Calculations with MACE-MPA-0, run in MACE 0.3.16, are used to find the biaxial strain in the (010) plane at which MnCo4W3P4 (Pm) has a mean nearest-neighbour distance of 2.289 Å to within 0.003 Å. Only the following settings can be calculated: -1.6, -0.8, 0, +0.8 and +1.6 %.

Starting at 0 % gives 2.262 Å. Current value: too low. As stretching a crystal usually moves its atoms apart, the search turns to +1.6 %, which returns 2.287 Å. That meets the target of 2.289 Å within the tolerance, and the search stops after two runs.